This entry tracks the search for the biaxial strain in the (100) plane that brings the volume per atom of AlCuTe2 (I-42d) to 26.93 Å³, within 0.06 Å³, using MACE-MPA-0+D3(BJ) calculations in MACE. We only have calculations at -3, -1.5, 0, +1.5 and +3 %, so those are the settings to choose from.

The first run, at 0 %, gives 27.09 Å³.

So far the result is too high. We know that stretching a crystal usually gives it more volume, so the search moves to -1.5 %. That run gives 26.79 Å³.

Neither -1.5 % nor 0 % gives a result within the tolerance, although the target of 26.93 Å³ lies between them and no setting sits in between. The best available is -1.5 %, which gives 26.79 Å³. Drawing a straight line between the two results, the target would be reached at roughly -0.8 %.